# Selecting a crystal from crystals that contain lithium by its mean nearest-neighbour distance

The task is to identify, among 14 crystals that contain lithium, a crystal whose mean nearest-neighbour distance equals 1.700 Å within 0.030 Å. Calculations are performed with PET-OMat-S in UPET 0.3.1 for one candidate at a time.

The following table lists the mean atomic mass of each candidate, which is already known.

| candidate | mean atomic mass (u) |
|---|---|
| LiBiS2 (P4/mmm) | 70 |
| K3LiO2 (Pn-3m) | 26 |
| LiFe6Si2Ge2 (R3m) | 49 |
| Li2TaNbSe6 (P4/m) | 76 |
| LiCdB2 (P-6m2) | 35 |
| LiCoAs (P4/nmm) | 47 |
| Li8Ga2Au4AsP (Pm) | 68 |
| Ba2NaLiAs2 (P-62m) | 76 |
| Li2NiCuO4 (I-4m2) | 25 |
| LiMgAs (P4/nmm) | 35 |
| Ca2LiMg2B3N6 (Fmmm) | 18 |
| Li2AlAgN2 (Pmn2_1) | 29 |
| CsLi2AuS2 (C2/m) | 68 |
| NaLiIn2Se4 (C222_1) | 72 |

The choice of candidate follows a trend seen in earlier results for crystals that contain lithium: where the mean atomic mass is higher, the mean nearest-neighbour distance is mostly larger as well. For LiBiS2, with which the search opens, the result is 2.722 Å. Since the result lies above the target, we turn to a crystal with a lower mean atomic mass, namely Ca2LiMg2B3N6 at 18 u. It gives 1.709 Å. The crystal therefore matches the target within the tolerance and is the one the search was looking for.